This section determines the strain along [0001] under uniaxial stress at which the mean nearest-neighbour distance of TaSi3C4 (P3m1) reaches 1.937 Å, within 0.001 Å. The question is answered by calculations with GFN1-xTB in tblite 0.8.0. Results can be obtained at -1.6, -0.8, 0, +0.8 and +1.6 %, and at no other settings.

A first calculation is carried out at 0 % and returns 1.941 Å. It is known that stretching a crystal usually moves its atoms apart. As the value at this stage is too high, the search proceeds to −0.8 %, which gives 1.939 Å.

A linear estimate based on the last two results places the target near −1.60 %. The run is therefore made at −1.6 %, the closest available setting, and yields 1.936 Å. With this result the target of 1.937 Å is met within the tolerance, and the search is complete.

All of the runs are collected below, in the sequence in which they were made.

```
strain (%)	mean nearest-neighbour distance (Å)
0	1.941
-0.8	1.939
-1.6	1.936
```